**Search for an electron affinity target among films that contain selenium**

Which of the 9 films that contain selenium has an electron affinity of 4.5 eV, to within 0.1 eV? Calculations with PBE+D3 in SIESTA answer this, taking one candidate at a time. Earlier calculations give the following values of band gap for the candidates.

| candidate | crystal structure | film | band gap (eV) |
|---|---|---|---|
| Zn3Te2Se(10-10) | – | 11 Å, Se at the surface | 1.792 |
| CdHgSeS(11-20) | R3m | 4.2 Å | 1.779 |
| MgZnSe2(11-20) | R3m | 6.2 Å | 2.432 |
| ZnSe(110) | zinc blende | 4.0 Å | 2.654 |
| Zn5Se3S2(110) | – | 10 Å, S at the surface | 1.945 |
| Cd4SeS3(010) | Cm | 10.6 Å | 1.813 |
| MgZn3CdSe5(11-20) | R3m | 4.1 Å | 2.696 |
| ZnCdTeSe(11-20) | R3m | 4.3 Å | 2.239 |
| Zn5Se3O2(110) | – | 10 Å, O at the surface | 0.553 |

The choice is guided by earlier results for films that contain selenium, in which a larger band gap was mostly accompanied by a smaller electron affinity.

ZnSe(110) is calculated first. Its electron affinity is 3.2 eV.

The result falls short of the target. The next candidate has a smaller band gap: Zn5Se3O2(110) (0.553 eV), giving 4.5 eV.

The tolerance is met, and this crystal is the one looked for. The search took two runs.